# Finding the strain along [100] under uniaxial stress that gives TiCoNiSi6 (I4mm) a target density

To find the strain along [100] under uniaxial stress at which TiCoNiSi6 (I4mm) has a density of 4.26 g/cm³ (within 0.01 g/cm³), I ran a series of PBE calculations in VASP. Please keep in mind that only 0, +1.5, +3 and +4.5 % can be computed. Intermediate settings are not accessible.

At 0 %, the calculation gives 4.32 g/cm³.

Because stretching a crystal usually lowers its density, and the current value is too high, the appropriate next step is +3 %. The run there gives 4.26 g/cm³. The target is met at +3 %, where the calculation gives 4.26 g/cm³. In total, two runs were made.